For ScNbO4 (Pmn2_1), we search for the strain along [001] under uniaxial stress that gives a band gap of 2.423 eV within 0.006 eV. The calculations use PBE in CP2K 2026.2. A relaxation with PBEsol provides the crystal structures used here. The available settings are -3, -2, -1 and 0 %, and no others.

A first calculation at 0 % gives 2.541 eV. A first result above the target at the outermost setting leaves only one direction open. The search therefore turns to −1 % and finds 2.512 eV.

Continuing in the same direction, we calculate at −3 % and get 2.420 eV. With this value inside the tolerance, no further run is needed.